## CaF2 (fluorite): determination of the biaxial strain in the plane normal to [001] that yields a specified volume per atom

Calculations with r2SCAN in the unnamed code were used to establish at which biaxial strain in the plane normal to [001] the volume per atom of CaF2 (fluorite) comes to 14.36 Å³, with a tolerance of 0.10 Å³. The runs are restricted to the settings -4.89, -0.29, 0 and +4.95 %.

The search was started at 0 %, where a value of 13.41 Å³ was obtained. It is known that stretching a crystal usually gives it more volume. Because the current value is too low, +4.95 % was chosen next, and it yielded 14.42 Å³.

The target of 14.36 Å³ is thereby met within the tolerance, and the search was stopped. If exactly 14.36 Å³ is required, interpolation between the runs gives a setting of about +4.656 %.